The elastic constant C11 is calculated with SevenNet-l3i5 in SevenNet 0.13.0 for one candidate at a time, until one of 10 crystals of space group P-42_1m gives 272.3 GPa within 6.0 GPa.

Values of volume per atom already calculated for the candidates are collected in the following table.

```
candidate   volume per atom (Å³)
ZrGeO4                    11.509
MgZnF4                    11.757
HfSnO4                    12.688
SnSiO4                    10.178
HfVO4                     11.487
GeSnO4                    11.155
Sr2CdSi2O7                15.367
TiNbO4                    11.545
TiVO4                     10.499
AlGaTeO6                  10.357
```

For crystals of space group P-42_1m, earlier calculations indicate that the elastic constant C11 is mostly lower where the volume per atom is larger. Candidates are selected with this in mind.

For HfVO4, the first candidate, the elastic constant C11 comes out as 266.2 GPa. This is too low, so a crystal with a smaller volume per atom is taken next: GeSnO4, with 11.155 Å³. It gives 231.0 GPa. The value for GeSnO4 departs from the target despite the rule of thumb, indicating that the volume per atom is not decisive by itself. The search proceeds. Since the value is too low, SnSiO4 is calculated next for its smaller volume per atom of 10.178 Å³. The result is 271.3 GPa. With three runs made in total, this crystal is identified as the one sought.